### ZrHfSnS6 (P3m1): finding the biaxial strain in the (0001) plane that gives the wanted density

For ZrHfSnS6 (P3m1), which biaxial strain in the (0001) plane gives a density of 4.733 g/cm³? A result within 0.008 g/cm³ counts. We find out with PBE+D3(BJ) in VASP 6.6.1. Keep the available settings in mind. They are 0, +0.75, +1.5 and +2.25 %, and nothing in between.

The first try is at 0 %, and it gives 4.885 g/cm³. The last value was too high. Since stretching a crystal usually lowers its density, the right move is toward +1.5 %. The result there is 4.779 g/cm³.

A straight line through the last two runs reaches the target at about +2.15 %. The nearest available setting is +2.25 %. It gives 4.729 g/cm³. That falls within the tolerance. We are done after three runs.